We want to find the share of Hf replaced by Zr at which Hf6CN5 (C2/m) has a formation energy of -1.835 eV/atom, to within 0.002 eV/atom, using PBEsol calculations in VASP. Calculations are available only at the following settings: 0, 16.7, 66.7, 83.3 and 100 %.

At 0 %, the first run gives -1.852 eV/atom. The opening run was placed at the edge of the range of settings. Its result fell short of the target, which leaves only the settings on one side to explore. Moving to 16.7 % gives -1.851 eV/atom. The last step went the right way but not far enough, so we go on to 66.7 %, which gives -1.836 eV/atom. That is close enough to the target of -1.835 eV/atom, and the search stops.

To summarise the procedure, the runs are set out below in the order in which they were carried out.

| share replaced (%) | formation energy (eV/atom) |
|---|---|
| 0 | -1.852 |
| 16.7 | -1.851 |
| 66.7 | -1.836 |